### Control of minimum direct gap in Mg2SiO4 (spinel) by biaxial strain in the (001) plane

The objective is a minimum direct gap of 4.879 eV for Mg2SiO4 (spinel), to within 0.020 eV, by adjusting the biaxial strain in the (001) plane. Each run is an LDA calculation in Quantum ESPRESSO. The geometries were taken from an earlier relaxation with PBEsol. Only the following settings can be evaluated: -1.6, -0.8, 0, +0.8 and +1.6 %.

The starting point is +1.6 %. The result there is 4.742 eV. With the first run at the limit of the range giving too low a value, the remaining settings all lie on one side of it. Of these, +0.8 % is taken next. The result is 4.866 eV. The result is close enough to the target, and the search stops after two runs.